The aim is to find, among 14 films that contain gallium, one with a minimum direct gap of 2.03 eV, within 0.07 eV. We calculate the minimum direct gap for one candidate at a time with PBEsol in Quantum ESPRESSO. The mean nearest-neighbour distance of every candidate is already known from earlier calculations:

```
candidate	crystal structure	film	mean nearest-neighbour distance (Å)
Sc2AlGa3N6(10-10)	P31m	4.9 Å	1.91
AlGaPN(11-20)	P3m1	5.3 Å	1.97
AlGa2N3(11-20)	P3m1	9.5 Å	1.88
Ga4InP5(11-20)	R3m	3.9 Å	2.31
GaIn2SbAs2(11-20)	P3m1	4.3 Å	2.54
GaSb(10-10)	wurtzite	11.2 Å	2.62
AlGaIn2P4(010)	Cm	8.0 Å	2.38
Al5GaN6(10-10)	P31m	4.7 Å	1.83
ScGa2InO6(10-10)	P-3m1	11.5 Å	1.96
GaInSbN(11-20)	R3m	3.9 Å	2.09
AlGaO3(11-20)	R-3	7.3 Å	1.85
Al3Ga2P4N(010)	Cm	5.6 Å	2.15
GaInN2(11-20)	P3m1	6.7 Å	1.94
NbGaO4(100)	C2/m	6.0 Å	1.89
```

The choice is guided by earlier results for films that contain gallium, where the minimum direct gap is mostly smaller when the mean nearest-neighbour distance is larger.

First up is GaInN2(11-20). Its minimum direct gap comes out at 0.97 eV. The result is below the target, so the next candidate should have a smaller mean nearest-neighbour distance. Al5GaN6(10-10), with 1.83 Å, comes out at 1.96 eV. So this is the crystal we were looking for.